At what thickness of a film with (10-10) faces does the minimum direct gap of ZnSe (wurtzite) reach 1.548 eV, within 0.030 eV? We answer this with calculations using PBE in GPAW. Only the following settings are available for runs: 3.5, 7, 10.5 and 14 Å.

The first run, at 10.5 Å, gives 1.650 eV. The first value lies above the target. To learn which way to move, we add a run at 3.5 Å, giving 2.226 eV. Since the value moved the wrong way, the next setting is 14 Å, on the other side. The result is 1.546 eV. This result is close enough to the target of 1.548 eV, and we stop here after three runs.